**Finding the shear strain between [001] and [110] that gives HfO2 (P4_2/nmc) a chosen mean nearest-neighbour distance**

We want the shear strain between [001] and [110] at which HfO2 (P4_2/nmc) has a mean nearest-neighbour distance of 2.056 Å, within 0.001 Å. To find it, runs are made with r2SCAN in the unnamed code. A run may be requested at 0, +1.8, +3.6 and +5.4 %, but not at any other setting.

A first calculation at 0 % yields 2.059 Å. With the first setting already at the limit of the range and its result too high, every remaining candidate lies on one side. Next in line is +3.6 %, with a result of 2.053 Å. Drawing a straight line through the last two results, we expect the target at about +1.8 %. The nearest setting we can use is +1.8 %. It gives 2.056 Å. This meets the target. The setting sought is +1.8 %, where the value is 2.056 Å, and three runs were needed to find it.